**Determination of the biaxial strain in the (0001) plane that gives GaInP2 (P3m1) a prescribed in-plane stress**

This entry determines the biaxial strain in the (0001) plane at which GaInP2 (P3m1) attains an in-plane stress of -2.17 GPa, within a tolerance of 0.40 GPa. The calculations use PBEsol and were run in VASP. Calculations can be performed only at the following settings: -2.4, -1.2, +1.2 and +2.4 %.

At -2.4 %, the starting point, the result is -4.13 GPa.

The next run uses -1.2 % and gives -1.97 GPa. This setting was chosen because the value so far was too low, and more stretching needs more tensile stress.

This value lies within the tolerance, so no further runs are needed.